The task is to find, among 10 films that contain antimony, one with an ionisation energy of 4.94 eV, give or take 0.02 eV. Each candidate is calculated in turn with PBEsol in SIESTA. The crystal structures were relaxed beforehand with PBE. The following table shows the band gap of each candidate. These values come from earlier calculations.

```
candidate         crystal structure   film  band gap (eV)
Ga5Sb3As2(11-20)                R3m  4.3 Å            1.2
AlGa2Sb3(11-20)                P3m1  8.8 Å            0.8
SrCd2Sb2(11-20)               P-3m1  9.6 Å            0.7
Al3InSb2P2(010)                  Cm  6.3 Å            0.3
Ge2BiSbTe5(010)                  Cm  6.2 Å            0.8
AlGa4SbAs4(100)                Imm2  8.3 Å            0.8
Ga4InSb5(11-20)                 R3m  4.5 Å            1.1
In5SbAsP3(11-20)                R3m  8.7 Å            1.0
GaInSbAs(11-20)                 R3m  4.4 Å            1.3
AlIn4SbP4(010)                   Cm  4.2 Å            1.8
```

The choice of candidates draws on a trend seen in films that contain antimony. There, a larger band gap mostly goes with a higher ionisation energy.

The search opens with AlGa4SbAs4(100). Its ionisation energy is 4.74 eV.

The result falls short. We turn to a crystal with a larger band gap: In5SbAsP3(11-20), at 1.0 eV. Its result is 4.95 eV.

That makes this crystal the answer. It took two runs to find it.